Goal: among 9 sheets that contain lead, find one whose energy above the bulk is 0.34 J/m² within 0.01 J/m². Method: LDA calculations in SIESTA, one candidate after another. Before choosing, we collect what is already known. Earlier calculations provide the mean nearest-neighbour distance for each candidate:

```
candidate          form  mean nearest-neighbour distance (Å)
Sn3PbO4        2 layers                               2.2178
CdPbTe2        2 layers                               2.8450
PbF4       single layer                               2.0497
MgPbO2         4 layers                               2.0888
PbI2           2 layers                               3.1969
PbSe       single layer                               2.8086
PbBi2Te4   single layer                               3.1026
PbSeO3         2 layers                               1.8813
SnPb2O3        2 layers                               2.2485
```

Earlier results for sheets that contain lead show that those with a larger mean nearest-neighbour distance mostly have a lower energy above the bulk. This rule guides the choice of the next candidate.

1. Candidate 1 is PbSeO3, with a calculated energy above the bulk of 1.07 J/m².
2. The result is above the target. The next choice is a crystal with a larger mean nearest-neighbour distance: PbI2, at 3.1969 Å. It gives 0.17 J/m².
3. Linear estimate from the last two results: mean nearest-neighbour distance about 2.9484 Å. The nearest remaining candidate, CdPbTe2 at 2.8450 Å, gives 0.34 J/m².

This matches the target of 0.34 J/m² within the tolerance, so this crystal is the one we are looking for.